A crystal with a density of 13.4 g/cm³, within 0.2 g/cm³, was searched for among 12 crystals that contain gallium. To this end, the density was computed with VASP, using PBE, for one candidate at a time.

The mean atomic mass of each candidate, which is already known, is listed in the following table.

```
candidate          mean atomic mass (u)
Ga4As3P (Pmm2)                    66.83
AlGaN (P4_2/mmc)                  36.90
Na2GaCl3 (P4/mmm)                 37.01
Ga3BAs4 (P-43m)                   64.96
Ta5Ga3 (P6_3/mcm)                139.24
GaAs5 (P4/mmm)                    74.06
Ga2PdTe2 (P4mm)                  100.21
Al2Ga3Sb3 (R-3m)                  78.55
Be3GaSb3 (P6/mmm)                 66.01
HfGa2As2 (P-3m1)                  93.56
Ga2Ge3O (P6/mmm)                  62.22
Ga6H (R3)                         59.91
```

For crystals that contain gallium, earlier results indicate that the density is mostly higher when the mean atomic mass is higher. This relation was applied in selecting the candidates. The calculation for Al2Ga3Sb3, chosen as the first candidate, yielded 4.7 g/cm³. A crystal with a higher mean atomic mass was required, since the result was too low. For Ta5Ga3, with 139.24 u, the calculation yielded 13.5 g/cm³. This crystal matches the target of 13.4 g/cm³ within the tolerance and was accordingly taken as the result of the search.